Effect of share of Cd replaced by Hg on the volume per atom of ZnCd2Te3 (Cc)

Target: a volume per atom of 31.912 Å³ for ZnCd2Te3 (Cc), within 0.010 Å³. Setting varied: share of Cd replaced by Hg. Method: PBEsol in the unnamed code. Values are available at 0, 25, 50, 75 and 100 %. Other settings have no entries.

First run: at 100 %, 32.099 Å³. The first run used a setting at one end of the range. Its result was too high. Only settings on one side are left. The next run uses 50 % and gives 31.983 Å³. A linear estimate from the last two runs gives about 19 %. We run at the nearest setting, 25 %, and get 31.944 Å³. Drawing a straight line through the last two results puts the target near 4 %. The closest setting we can use is 0 %. The result is 31.908 Å³. This is within the tolerance. The search ends here.